The question here is what strain along [100] under uniaxial stress brings the volume per atom of Sc2AlN3 (C2/m) to 10.02 Å³, to within 0.02 Å³. Calculations with PET-MAD-S 1.6+D3(BJ) in UPET answer it. The runs are limited to the following settings: -4.5, -3, -1.5 and 0 %.

First run at 0 %: 10.23 Å³. Stretching a crystal usually gives it more volume. Given that the value is too high, −1.5 % is the sensible next setting, and it gives 10.12 Å³.

Drawing a straight line through the last two results puts the target near −2.9 %. I ran the nearest setting, −3 %, and got 10.02 Å³. That is within the tolerance, so the search stops here.